Calculations at the PBEsol level in the unnamed plane-wave code are used here to find at which share of Hf replaced by Zr the lattice parameter c of Hf3Si3N8 (R3) equals 6.683 Å, within 0.001 Å. Runs are possible only at the following settings: 0, 33.3, 66.7 and 100 %.

The search begins at 100 %, which gives 6.698 Å.

Starting from an end setting gave a result that is too high. The search therefore proceeds in the one direction left open, to 33.3 %, where the result is 6.683 Å.

Being within the tolerance, this result concludes the search.